Target: a product of resistivity and mean free path of 4.5 ×10⁻¹⁶ Ω m², within 0.4 ×10⁻¹⁶ Ω m², among 13 crystals of space group P-3m1 that contain palladium. Candidates were calculated one by one with PBEsol in VASP.

From earlier calculations, the candidates have the following volumes per atom:

```
candidate  volume per atom (Å³)
Al3Pd2                     15.8
Pd2Pb3                     23.1
Ag3Pd2                     17.8
CuPdSn2                    19.0
Ni2Pd                      12.0
PdPtTe4                    24.1
Cu2Pd                      12.6
In3Pd2                     19.6
NiPd                       12.7
Mg3Pd2                     18.5
NiPdSn2                    18.2
ZnCu3Pd2                   12.8
PdPtSn2                    19.9
```

The choice is guided by earlier results for crystals of space group P-3m1 that contain palladium: in these, a larger volume per atom usually comes with a larger product of resistivity and mean free path. The search starts with Mg3Pd2, giving 10.4 ×10⁻¹⁶ Ω m². That is too high, so next is a crystal with a smaller volume per atom: Ni2Pd, at 12.0 Å³. It gives 4.7 ×10⁻¹⁶ Ω m². This is the crystal sought, so the search ends here.